The goal is an ionisation energy of 4.932 eV for Si (diamond), within 0.020 eV. We vary the thickness of a hydrogen-capped film with (001) faces and calculate each setting with PBE in VASP. Only 5.5, 8.2, 10.9 and 13.7 Å are available as settings for the runs.

At 8.2 Å, the first calculation yields 5.164 eV. The value is too high. With only one run we cannot tell the direction, so a second run at 10.9 Å follows and gives 5.024 eV. We keep going the same way and try 13.7 Å, which gives 4.936 eV. This lies within the tolerance, so the search stops here after three runs.

All runs from this page appear in the following table in the order in which they were made.

| thickness (Å) | ionisation energy (eV) |
|---|---|
| 8.2 | 5.164 |
| 10.9 | 5.024 |
| 13.7 | 4.936 |